Here is how I found the pressure at which LuTi2BiO6 (P4/mmm) has a lattice parameter a of 3.840 Å, to within 0.002 Å. All runs were done with r2SCAN in the unnamed code. I should add that I can only run the calculations at 0, 2, 4 and 6 GPa and at nothing in between.

My starting point was 0 GPa, and the result there was 3.865 Å. Since the value was too high and pressure usually shortens the lattice parameters, the sensible next step was 2 GPa. It gave 3.852 Å. From a linear estimate based on the last two runs, the target should lie near 3.8 GPa, so I went to the nearest available setting, 4 GPa, and got 3.841 Å. Since this lies within the tolerance, the search was complete after three runs.